Using the unnamed code at the PBEsol level, I search for the pressure that brings the lattice parameter a of Cs2Pb2Br3Cl3 (P-4m2) to 5.7504 Å, with a tolerance of 0.0100 Å. Only the settings 0, 1, 2 and 4 GPa could be computed, so the answer has to be chosen from among them.

My first run, at 1 GPa, gives 5.6723 Å.

At this point my result was too low. It is known that pressure usually shortens the lattice parameters, so the next setting I chose was 0 GPa, and it yielded 5.7483 Å. This matches the target of 5.7504 Å within the tolerance, so I stopped the search after two runs.